For ZrHf2MoN4 (P4mm), the pressure giving a lattice parameter c of 8.9936 Å within 0.0040 Å is sought by calculation (PBE, Quantum ESPRESSO 7.5). Settings that can be run are limited to 0, 2, 4 and 6 GPa.

Initial setting 0 GPa. Result: 9.0392 Å.

With the value too high, 4 GPa is taken next, since pressure usually shortens the lattice parameters. Obtained: 8.9915 Å.

The run at 4 GPa gives 8.9915 Å, which meets the target. Runs made: two runs.

By interpolation between the runs, the exact value 8.9936 Å corresponds to about 3.82 GPa.